### Debye temperature across crystals of space group R-3c that contain oxygen: a targeted search

With MACE-MPA-0+D3(BJ) in MACE, 10 crystals of space group R-3c that contain oxygen are calculated one at a time until a Debye temperature within 10.0 K of 846.4 K is found. Earlier calculations give the following values of volume per atom for the candidates.

| candidate | volume per atom (Å³) |
|---|---|
| LaAlO3 | 10.9 |
| ScInO3 | 12.5 |
| NaPO3 | 8.2 |
| MgSiO3 | 10.6 |
| TaCuO3 | 11.2 |
| Lu2O3 | 13.3 |
| Rb3AuO2 | 25.0 |
| AlInO3 | 10.0 |
| MgGeO3 | 11.0 |
| Y2O3 | 14.7 |

Within crystals of space group R-3c that contain oxygen, the volume per atom and the Debye temperature have so far tended to move in opposite directions, those with a larger volume per atom mostly having a lower Debye temperature. This informs the selection.

Candidate 1: TaCuO3. Result: 424.1 K. The result falls short of the target. The next candidate therefore has a smaller volume per atom: NaPO3 (8.2 Å³), which gives 846.7 K. This crystal meets the target of 846.4 K, which concludes the search after two runs.